To find a crystal with a density of states near the Fermi level of 0.645 states/eV per atom, within 0.060 states/eV per atom, among 14 films that contain titanium, the candidates are calculated successively with LDA in SIESTA.

The candidates, together with their mean nearest-neighbour distances from earlier calculations, are listed below.

| candidate | crystal structure | film | mean nearest-neighbour distance (Å) |
|---|---|---|---|
| TiSiGe(100) | Fdd2 | 6.1 Å | 2.498 |
| Ti3Sn(0001) | – | 7 Å, Sn at the surface | 2.809 |
| TiAlRh2(110) | – | 8 Å, Ti at the surface | 2.544 |
| TiCu(001) | P4/nmm | 5.8 Å | 2.517 |
| Ti2Al3Rh3(111) | – | 9 Å, Rh at the surface | 2.540 |
| TiGaSb(100) | Fdd2 | 7.9 Å | 2.649 |
| HfTiNi2Si4(100) | – | 8 Å, Hf at the surface | 2.376 |
| TiAl2(010) | Cmmm | 6.0 Å | 2.695 |
| Ti2Al3Ir3(111) | – | 9 Å, Ir at the surface | 2.552 |
| TiSi2(001) | Fddd | 8.6 Å | 2.488 |
| TiNiGe2(010) | Pmn2_1 | 11.5 Å | 2.445 |
| TiNiSi2(100) | – | 8 Å, Ti at the surface | 2.365 |
| TiNbNi2Si4(100) | – | 8 Å, Nb at the surface | 2.370 |
| Ti2Cr3Mo5(010) | – | 11 Å, Ti at the surface | 2.565 |

The choice is guided by a trend in earlier results for films that contain titanium: those with a larger mean nearest-neighbour distance mostly show a higher density of states near the Fermi level. The search begins with HfTiNi2Si4(100), whose density of states near the Fermi level is calculated to be 0.380 states/eV per atom. To raise the result, the search moves to a larger mean nearest-neighbour distance, selecting TiSi2(001) (2.488 Å). The value obtained is 0.726 states/eV per atom. A straight line through the preceding two results meets the target at a mean nearest-neighbour distance of approximately 2.462 Å. The candidate closest to this is TiNiGe2(010), with 2.445 Å, and it yields 0.539 states/eV per atom. The search concluded without a result after three runs. Taken together with the guiding criterion, the computed values indicate a mean nearest-neighbour distance between 2.445 Å and 2.488 Å for the sought crystal, but no untried candidate lies within that range. Of the crystals studied, TiSi2(001) came nearest, with 0.726 states/eV per atom.